**A scan over the strain along [010] under uniaxial stress to reach a wanted volume per atom for TiTaAl4 (Amm2)**

This search asks which strain along [010] under uniaxial stress gives TiTaAl4 (Amm2) a volume per atom of 15.687 Å³, within 0.020 Å³. The calculations are done with PET-MAD-S 1.6 in UPET. Runs can be done at -3, -2, -1 and 0 %, but not at any setting in between or beyond.

The first run, at 0 %, gives 15.726 Å³.

The value we have is too high, and we know that stretching a crystal usually gives it more volume. That points us to -2 %. This run gives 15.578 Å³.

The target lies between the results at -2 % and 0 %, so the next run is at -1 %, between the two. It gives 15.646 Å³.

None of the available settings works. The target of 15.687 Å³ falls between the results for the neighbours -1 % and 0 %, and both miss by more than the tolerance. Of the two, 0 % comes closest with 15.726 Å³. A straight line between the results suggests about -0.5 %.

For reference, here are all the runs in the order they were carried out.

```
strain (%)  volume per atom (Å³)
0                         15.726
-2                        15.578
-1                        15.646
```